# Determination of the biaxial strain in the (100) plane that yields a prescribed density in AlW2Mo3 (Pm)

The biaxial strain in the (100) plane at which the density of AlW2Mo3 (Pm) reaches 12.08 g/cm³, within 0.02 g/cm³, is sought here by calculations with r2SCAN in VASP. The settings considered here are restricted to -1, 0, +1 and +2 %.

At -1 %, a value of 12.24 g/cm³ is obtained.

It is known that stretching a crystal usually lowers its density. With the current value too high, the calculation was therefore repeated at 0 %, which yielded 12.09 g/cm³.

The target is thus reached within the tolerance, and the search was completed after two runs.